For Na2CO3 (C2/m), the biaxial strain in the (010) plane that gives a band gap of 7.92 eV, within 0.01 eV, is sought with GLLB-SC calculations in GPAW. The structures used here were relaxed with PBE in advance. The search is limited to runs at 0, +1, +2 and +3 %.

The first run, at 0 %, gives 8.09 eV. The first run used the extreme setting and gave a value that is too high, so only settings on one side remain. The next is +1 %, which gives 8.04 eV. On a straight line through the last two points, the target lies at about +3.4 %. A run at the nearest setting, +3 %, gives 7.92 eV. The result lies within tolerance, and the search is complete after three runs.